# Picking from crystals that contain fluorine a crystal with the right band gap

To find a crystal with a band gap of 4.9 eV (within 0.3 eV) among 11 crystals that contain fluorine, I ran PBEsol calculations in VASP 6.6.1, one candidate after another.

We already have the mean atomic mass for all of them, as listed here.

| candidate | mean atomic mass (u) |
|---|---|
| PbF2 (Pnma) | 81.73 |
| KF (P6_3/mmc) | 29.05 |
| K8MgZn7F24 (P1) | 31.27 |
| LiHF2 (C2/m) | 11.49 |
| PbF2 (P2_1/m) | 81.73 |
| TlAsF4 (P4/mmm) | 59.22 |
| KMgF3 (P4/mmm) | 24.08 |
| LaBiS2F (P4/nmm) | 86.20 |
| LaF2 (P1) | 58.97 |
| MgGaF5 (P2/m) | 27.00 |
| ZnBrF (R3m) | 54.76 |

Among crystals that contain fluorine, a higher mean atomic mass usually goes with a smaller band gap, at least in earlier results. That steered which candidates I picked. First up was KMgF3, at 7.1 eV. Since the result is above the target, I picked ZnBrF, whose mean atomic mass is higher, at 54.76 u. It came out at 1.6 eV. A linear estimate from the last two points suggests a mean atomic mass of roughly 36.35 u. The closest remaining candidate is K8MgZn7F24 at 31.27 u, which gave 5.0 eV. This crystal fits the target, so no further candidates needed checking.